For Ga3AsP2 (P3m1), the biaxial strain in the (0001) plane was sought at which the volume per atom equalled 20.89 Å³ to within 0.03 Å³. The volume per atom was calculated with WC using GPAW. Runs were possible only at the following settings: -2.25, -1.5, -0.75 and 0 %.

The search began at 0 %, where the result was 21.37 Å³. The current value was too high, and because stretching a crystal usually gives it more volume, the search turned to the side this implied. At -1.5 % the result was 20.90 Å³. As this was within the tolerance, the search stopped at that point.